# Which strain along [010] under uniaxial stress gives AlInCu2O4 (C2/m) the uniaxial stress we want?

For AlInCu2O4 (C2/m), which strain along [010] under uniaxial stress gives a uniaxial stress of −3.19 GPa, within 0.30 GPa? I find out by running LDA calculations in SIESTA. Runs are available at -1.6, -0.8, +0.8 and +1.6 % and at no other setting.

I start at +1.6 % and get 2.92 GPa.
The value so far is too high. Since more stretching needs more tensile stress, I know which side to search on, and I try −0.8 % next. It gives −1.56 GPa.
A straight line through the last two runs reaches the target at about −1.67 %. The nearest setting available is −1.6 %, and it gives −3.20 GPa.
The result lies within the tolerance, so I am done after three runs.